Calculations with PET-OMat-S in UPET 0.3.1 are used to find the strain along [0001] under uniaxial stress at which the volume per atom of TiSi6C7 (R3m) equals 10.95 Å³ within 0.01 Å³. Runs are restricted to -1.5, -0.75, 0, +0.75 and +1.5 %, and the search is confined to these settings.

The first run, at 0 %, gives 10.88 Å³.

It is known that stretching a crystal usually gives it more volume. Because the current value is too low, the next run used +1.5 % and obtained 11.01 Å³.

The last two runs, joined by a straight line, point to about +0.81 %. At +0.75 %, the nearest available setting, the result is 10.95 Å³.

This is within the tolerance. The search is complete after three runs.